I have 10 crystals that contain tin to choose from, and I want one with an effective electron mass of 0.417 mₑ within 0.010 mₑ. I compute the effective electron mass for one candidate at a time, with LDA in SIESTA 5.4.2. All structures were relaxed beforehand with PBE, and I kept them fixed for the calculations reported here. For each candidate, the minimum direct gap from earlier calculations is listed below.

| candidate | minimum direct gap (eV) |
|---|---|
| Tl2CdSnTe4 (I-42m) | 0.50 |
| ZrHfSnO6 (P3m1) | 2.79 |
| SrCaSn2O6 (P4/mmm) | 0.80 |
| TaSn2BiO6 (Fm-3m) | 0.85 |
| HfSnPb2O6 (P4/mmm) | 2.38 |
| Zn2CdSnO4 (C2/m) | 1.15 |
| ZnCdSn2O6 (R3) | 1.06 |
| WSnO5 (Pm) | 0.86 |
| KScSn2O6 (Amm2) | 1.31 |
| HfSi2SnO8 (I-4m2) | 2.28 |

I used a trend from earlier results for crystals that contain tin. Those with a larger minimum direct gap mostly also have a larger effective electron mass.

The first candidate is ZrHfSnO6, with an effective electron mass of 0.665 mₑ. The value is above the target. I therefore chose KScSn2O6, with its smaller minimum direct gap of 1.31 eV, and got 0.197 mₑ. A straight line through the last two results puts the target at a minimum direct gap of about 2.01 eV. Of the remaining candidates, HfSi2SnO8 comes nearest (2.28 eV), and it gives 0.420 mₑ. This crystal is the one that matches the target of 0.417 mₑ, so the search is complete.